The search concerns AlInCdO4 (Imma): which biaxial strain in the (001) plane gives a density of 6.07 g/cm³, within 0.01 g/cm³? It is carried out with PET-OMat-S in UPET. Runs can be performed at the following settings only: -2.4, -1.2, 0, +1.2 and +2.4 %.

At 0 %, the first result is 6.01 g/cm³. The value so far is too low. Since stretching a crystal usually lowers its density, -1.2 % was run next. It gave 6.07 g/cm³. This result lies within the tolerance, so no further runs are needed. Total: two runs.